The task was to identify which of 11 crystals of space group I-42m has a band gap of 3.7 eV within 0.1 eV. The band gap was computed successively for individual candidates with PBEsol in VASP 6.6.1.

For each candidate, the formation energy is already available from earlier calculations and is given in the table below.

| candidate | formation energy (eV/atom) |
|---|---|
| Zn2AlCuTe4 | −0.347 |
| Cu2AgSbS4 | −0.207 |
| KMg2GaS4 | −1.169 |
| BeAg2SnS4 | −0.423 |
| ZrHf2TiS8 | −1.315 |
| TiAg4S4 | −0.478 |
| NaLaZr2O6 | −3.265 |
| MnCu2PtS4 | −0.290 |
| Zn2GaAgSe4 | −0.533 |
| Mn2GaAgTe4 | −0.062 |
| In4SbAsP2 | −0.141 |

For crystals of space group I-42m, earlier results indicate that the band gap is mostly smaller where the formation energy is higher. The search made use of this relation.

The calculation for Zn2GaAgSe4, taken first, gives 0.7 eV.

Since the result is too low, ZrHf2TiS8, whose formation energy is lower at −1.315 eV/atom, was calculated next, giving 0.6 eV.

Contrary to the rule of thumb, the result for ZrHf2TiS8 moved away from the target, indicating that the formation energy is not the only factor. As the result falls short of the target, we turned to a crystal with a lower formation energy, namely NaLaZr2O6 (−3.265 eV/atom), which yields 3.7 eV.

This crystal thus satisfies the target of 3.7 eV within the tolerance and is the one sought.